Finding the biaxial strain in the (11-20) plane that gives CoCuSn2 (P-3m1) the mean nearest-neighbour distance I want

To find the biaxial strain in the (11-20) plane at which CoCuSn2 (P-3m1) has a mean nearest-neighbour distance of 2.546 Å (within 0.001 Å), I ran a series of r2SCAN calculations with VASP. Keep in mind that the available settings are limited to -1.5, -1, -0.5 and 0 %.

The search begins at 0 %, which gives 2.562 Å.

The value so far is too high, and since stretching a crystal usually moves its atoms apart, the next setting to try is -1 %, which gives 2.546 Å.

The result is within the tolerance, which ends the search after two runs.